Matching a target band gap within crystals of space group C2/m that contain nitrogen

Task: among 9 crystals of space group C2/m that contain nitrogen, find one with a band gap of 1.461 eV, within 0.060 eV. I compute one candidate at a time, using PBEsol in SIESTA. Earlier calculations give the mean nearest-neighbour distance of each candidate:

| candidate | mean nearest-neighbour distance (Å) |
|---|---|
| Sc2AlInN4 | 2.17 |
| Y3Ga2N5 | 2.12 |
| Hf2Ti3N5 | 2.13 |
| TaNO | 1.94 |
| Hf3CN2 | 2.26 |
| Hf2SiN3 | 2.05 |
| Y2Sc2AlN5 | 2.22 |
| Zr7NbN8 | 2.26 |
| Sr2SiCN4 | 1.71 |

Previous results for crystals of space group C2/m that contain nitrogen link mean nearest-neighbour distance and band gap. Those with a larger mean nearest-neighbour distance mostly have a smaller band gap, and I choose on that basis.

I start with Y3Ga2N5. Its band gap comes out at 1.172 eV. Below target. The next choice is Hf2SiN3, with a smaller mean nearest-neighbour distance of 2.05 Å, giving 0.000 eV. The rule of thumb fails for Hf2SiN3: its result moved away from the target. The mean nearest-neighbour distance alone is not enough. I continue. Since that is too low, we pick a crystal with a smaller mean nearest-neighbour distance, namely Sr2SiCN4 at 1.71 Å. It gives 1.432 eV. That is the crystal sought. I needed three runs to find it.